At which biaxial strain in the (001) plane does the maximum zone-centre phonon frequency without LO shift of MgO2 (Pa-3) come to 729 cm⁻¹, within 1 cm⁻¹? We answer this with calculations using SevenNet-0 in SevenNet 0.13.0. Runs are possible only at -4.5, -3, -1.5 and 0 %, and the search therefore stays within this set.

The first run, at 0 %, gives 741 cm⁻¹. An extreme setting opens the search, and its result exceeds the target. The remaining candidates therefore all lie on one side. The protocol now runs -1.5 % and records 739 cm⁻¹. Not far enough yet. The next run goes on to -4.5 % and returns 730 cm⁻¹. The result meets the target of 729 cm⁻¹ within the tolerance, so the search stops here.

The table that follows gives the complete list of runs, ordered as we perform them.

| strain (%) | max. phonon at Γ, no LO shift (cm⁻¹) |
|---|---|
| 0 | 741 |
| -1.5 | 739 |
| -4.5 | 730 |